# Finding the pressure that gives Cu2HgSiSe4 (I-4) a chosen volume per atom

Goal: a volume per atom of 22.6 Å³ for Cu2HgSiSe4 (I-4), within 0.1 Å³, by choosing the pressure. Method: PET-OMat-S, run in UPET. Only the settings 0, 1, 2 and 4 GPa are open to us.

At 1 GPa, the first run yields 23.0 Å³. At this point the value is too high. A known fact helps here: pressure lowers the volume per atom. It points the search toward 2 GPa. The value for 2 GPa is 22.6 Å³. The target was 22.6 Å³. This result lies within the tolerance, so we stop after two runs.